Setting the change in volume per atom of KSnI3 (cubic perovskite) through the pressure

Here is the question. At which pressure does the change in volume per atom of KSnI3 (cubic perovskite) reach -17.077 %, within 0.900 %? We answer it with r2SCAN calculations in VASP 6.6.1. There are runs at 2, 4, 6 and 8 GPa. Those are the only settings we can use.

First try: 6 GPa. That gives -19.719 %. We are below the target. To learn which way to move, we run at 8 GPa. The result is -23.180 %. Use the last two points for a linear estimate. That gives about 4.5 GPa. The available setting nearest to it is 4 GPa, with -15.348 %. Look at 4 GPa and 6 GPa, which sit next to each other. The target -17.077 % falls between their results. But neither one is close enough. Of the two, 4 GPa comes closest, at -15.348 %. Drawing a line between them, we would hit the target near 4.8 GPa.